The aim is to identify the biaxial strain in the (0001) plane for which the volume per atom of ZnSiN2 (P3m1) equals 10.67 Å³ to within 0.03 Å³. This is addressed by calculations with Quantum ESPRESSO 7.5 at the AM05 level. Runs are possible at -1.2, 0, +1.2 and +2.4 % only, and no other settings were considered.

At 0 %, a value of 10.46 Å³ is obtained.

It is known that stretching a crystal usually gives it more volume. With the value so far too low, +1.2 % was therefore calculated next, giving 10.65 Å³. The result therefore agrees with the target of 10.67 Å³ within the tolerance, so no further runs were made. In total, two runs were required.